Tuning the band gap of GeBi2Te4 (single layer) through the strain along a shortest lattice vector under uniaxial stress

This search concerns GeBi2Te4 (single layer). We want its band gap to come to 1.367 eV, within 0.006 eV, by choosing the strain along a shortest lattice vector under uniaxial stress. Each setting is calculated with PBE0@PBE in GPAW. The atomic positions and cells had already been relaxed with r2SCAN. The runs are limited to -1, 0, +1 and +2 %.

At 0 %, the first run gives 1.348 eV. The result is below the target. We do not yet know the direction. A second run at -1 % gives 1.363 eV. The result agrees with 1.367 eV within the tolerance. The search ends after two runs.